An in-plane Young's modulus of 135.05 N/m, within 2.00 N/m, is the target for a search among 9 single layers. Each candidate is calculated in turn with r2SCAN+rVV10 in the unnamed code.

The table below lists the mean nearest-neighbour distance of each candidate, taken from earlier calculations.

```
candidate    mean nearest-neighbour distance (Å)
MoTeSe                                    2.5983
GeSb2Te2Se2                               2.8504
VCrCl2O2                                  2.0932
TiGeO3                                    1.9128
MoS2                                      2.4030
GeBi2Te2Se2                               2.9023
WTe2                                      2.7213
CrClO                                     2.0886
GeBi2Te3Se                                2.9599
```

For single layers, earlier results indicate that the in-plane Young's modulus is mostly lower where the mean nearest-neighbour distance is larger. Candidates are chosen accordingly. Calculation of the first candidate, CrClO, yields 146.28 N/m. A larger mean nearest-neighbour distance is sought because the last value is too high. The candidate MoS2 (2.4030 Å) is taken and gives 134.77 N/m. This crystal is therefore the one sought, and the search ends after two runs.